# Search over thickness of a film with (110) faces for a target surface energy of BaS (rock salt)

The task is to find the thickness of a film with (110) faces at which the surface energy of BaS (rock salt) reaches 0.658 J/m², within 0.007 J/m². This is determined by calculations with LDA in GPAW. Runs are limited to 4.4, 8.9, 13.3 and 17.8 Å.

A first calculation at 13.3 Å yields 0.797 J/m². This is above the target. Since one run does not show which direction to take, a second run is made at 17.8 Å. It gives 0.802 J/m².

Direction incorrect. The next run at 8.9 Å, on the other side, gives 0.773 J/m². The result moved toward the target without reaching it, so the setting is taken further to 4.4 Å, giving 0.657 J/m². The deviation from the target is within the tolerance, which ends the search.

The runs described above are listed below in the order in which they were performed.

| thickness (Å) | surface energy (J/m²) |
|---|---|
| 13.3 | 0.797 |
| 17.8 | 0.802 |
| 8.9 | 0.773 |
| 4.4 | 0.657 |